# Sb (R-3m): pressure required for a target volume per atom

The volume per atom of Sb (R-3m) is to be brought to 27.807 Å³ (tolerance 0.100 Å³) by varying the pressure. Each run uses MS2 in VASP 6.6.1. Only the following settings are open for runs: 0, 1.5, 3 and 6 GPa.

First run at 0 GPa: 29.311 Å³. Value too high at this point. Because pressure lowers the volume per atom, the correction points toward 3 GPa. Run at 3 GPa: 27.760 Å³. The target was 27.807 Å³, and this result is within tolerance. Done.